Which share of Ga replaced by In gives AlGa3O6 (Cm) a volume per atom of 11.103 Å³, within 0.060 Å³? Each run is an r2SCAN+D4 calculation in the unnamed plane-wave code. Runs are limited to 0, 33.3, 66.7 and 100 %.

The first run, at 100 %, gives 12.013 Å³.

The first run used a setting at one end of the available range, and its value came out too high. Only settings on one side remain, so the next run uses 66.7 %. It gives 11.106 Å³. That lies close enough to the target of 11.103 Å³, and the search stops here after two runs.